# SnAs (rock salt): adjusting share of As replaced by Sb to reach a set density

The density of SnAs (rock salt) should come to 6.766 g/cm³, within 0.009 g/cm³. The share of As replaced by Sb that achieves this is sought with PBE in GPAW 26.7.0. At 0, 25, 50, 75 and 100 % a run is possible, and at no other setting.

Run one: 25 %, giving 6.611 g/cm³. Below target. A second run at 0 % is needed to see the direction, and it gives 6.586 g/cm³. The step made things worse. So the next run goes the opposite way, to 75 %, and returns 6.702 g/cm³. The last step went the right way but not far enough. Next comes 100 %, further on. It gives 6.761 g/cm³. Close enough to 6.766 g/cm³. The search stops after four runs.